We search 11 crystals that contain gallium for a crystal with a band gap of 2.75 eV, accepting deviations up to 0.10 eV. Each candidate is calculated separately with vdW-DF-cx in SIESTA. The structures used here were not relaxed in the present calculations but had previously been relaxed with PBEsol.

For every candidate the mean atomic mass is known in advance, and it is given in the table below.

| candidate | mean atomic mass (u) |
|---|---|
| ScGaN2 (Fd-3m) | 36 |
| Al4GaB7N12 (P3m1) | 18 |
| GaAuRe2 (P4/mmm) | 160 |
| GaAgTeSe (Cc) | 96 |
| GaPd2Sb (Pmn2_1) | 101 |
| Ti2GaCuO6 (R3) | 32 |
| YSc2GaN4 (C2/m) | 38 |
| GaAlP2 (P3m1) | 40 |
| Ga2PN (R3m) | 46 |
| ScAl4Ga2InO12 (Pm) | 30 |
| Ga2Se3 (P6_122) | 75 |

For crystals that contain gallium, earlier results indicate that a higher mean atomic mass mostly comes with a smaller band gap, so the next candidate is picked accordingly.

For Ga2PN, with which the search opens, the result is 0.00 eV. Because the last result is too low, we move to Al4GaB7N12, whose mean atomic mass of 18 u is lower. The calculation yields 2.82 eV. That agrees with the target of 2.75 eV closely enough, so this is the crystal in question, and the search stops.